Volume per atom of AlGa6InAs8 (I-42m) as a function of strain along [100] under uniaxial stress

A series of LDA calculations with VASP 6.6.1 was used to identify the strain along [100] under uniaxial stress at which the volume per atom of AlGa6InAs8 (I-42m) comes to 22.71 Å³, within 0.01 Å³. Calculations are available only at the following settings: -1, -0.5, 0, +0.5 and +1 %.

The first setting, −1 %, gives a value of 22.67 Å³. Because stretching a crystal usually gives it more volume, a value that is too low indicates on which side the target lies. The next run was therefore made at 0 % and yielded 22.75 Å³. A linear estimate from the last two results places the target near −0.50 %. At the closest available setting, −0.5 %, we obtain 22.71 Å³. This lies within the tolerance of the target value, and the search therefore stops here.